### Target Fermi velocity for Pt2Si (I4/mmm): search over shear strain between [100] and [001]

For Pt2Si (I4/mmm), the shear strain between [100] and [001] giving a Fermi velocity of 10.476 ×10⁵ m/s within 0.006 ×10⁵ m/s is located by calculations with PBEsol in the unnamed code. Runs can be performed at 0, +1.12, +2.25 and +3.38 %, and at no other setting.

The first run, at 0 %, gives 10.546 ×10⁵ m/s. The first run used the extreme setting at one end of the available range, and its value was already too high. Only settings on one side of it could therefore bring the value down, and the next run used +2.25 %, which gave 10.472 ×10⁵ m/s.

This is within the tolerance, and the search was stopped after two runs. By interpolation between the runs, the value 10.476 ×10⁵ m/s corresponds to about +2.13 %.